Calculations with PBEsol in ABINIT 10.8.3 are used to find the biaxial strain in the (110) plane at which the density of Zr2HfTiO8 (I-42m) equals 6.900 g/cm³ to within 0.009 g/cm³. The available settings are limited to -3, -2, -1 and 0 %, and no runs are possible in between.

The initial calculation is made at −2 % and returns 6.963 g/cm³. The result so far is too high, and stretching a crystal usually lowers its density. On that basis the search continues with 0 %, which returns 6.860 g/cm³. Fitting a straight line to the last two results puts the target near −0.8 %. A run at −1 %, the nearest available setting, yields 6.905 g/cm³. This agrees with the target within tolerance, which ends the search.